This entry records a search for the thickness of a film with (11-20) faces at which Cd2Hg2Te3Se (R3m) attains a band gap of 1.802 eV to within 0.050 eV, using r2SCAN in the unnamed plane-wave code. For this question the available runs cover 4.6, 6.9, 9.3 and 11.6 Å only.

The first run, at 11.6 Å, gives 0.909 eV. The opening run sat at the end of the available range and fell short of the target. Only one direction is left to try, so 9.3 Å follows, with a result of 1.247 eV. Since the target has not yet been reached, the search continues in the same direction to 4.6 Å, where the result is 1.812 eV. This result lies within the tolerance, and the search ends.